## Finding the share of Ga replaced by Al that gives LiGaO2 (Pna2_1) a chosen lattice parameter a

For LiGaO2 (Pna2_1) I look for the share of Ga replaced by Al at which the lattice parameter a comes to 5.3638 Å, within 0.0060 Å, using PBEsol calculations in VASP 6.6.1. My calculations are limited to the following settings: 0, 25, 50, 75 and 100 %.

At 0 % I obtain 5.4008 Å. My first run used a setting at one end of the range, and the value came out too high. That leaves settings on one side only, so I try 25 % next, which gives 5.3677 Å. This is near enough to 5.3638 Å, and the search is finished.